# Screening of crystals of space group I4/mmm that contain aluminium for a target Fermi velocity

Which of 8 crystals of space group I4/mmm that contain aluminium has a Fermi velocity of 6.615 ×10⁵ m/s, to within 0.400 ×10⁵ m/s, is determined by calculating one candidate after another with PBE in Quantum ESPRESSO. Earlier calculations provide the mean nearest-neighbour distance of every candidate, as summarised in the table below.

| candidate | mean nearest-neighbour distance (Å) |
|---|---|
| AlAu2 | 2.75 |
| HfAl3 | 2.79 |
| TaAl2Ni | 2.75 |
| TaAl2Pt | 2.81 |
| Cr2Al | 2.46 |
| ZrAl3 | 2.80 |
| TiAl3 | 2.72 |
| Al3In | 2.98 |

Among crystals of space group I4/mmm that contain aluminium, earlier results indicate that the Fermi velocity is mostly higher where the mean nearest-neighbour distance is larger. This trend was used in selecting candidates. For TiAl3, the first candidate, the Fermi velocity is calculated to be 4.574 ×10⁵ m/s. Since the value is too low, the search moves to a larger mean nearest-neighbour distance. For HfAl3, with 2.79 Å, 6.497 ×10⁵ m/s is obtained. This is within the tolerance of the target, 6.615 ×10⁵ m/s, and this crystal is therefore identified as the one sought. The search ended after two runs.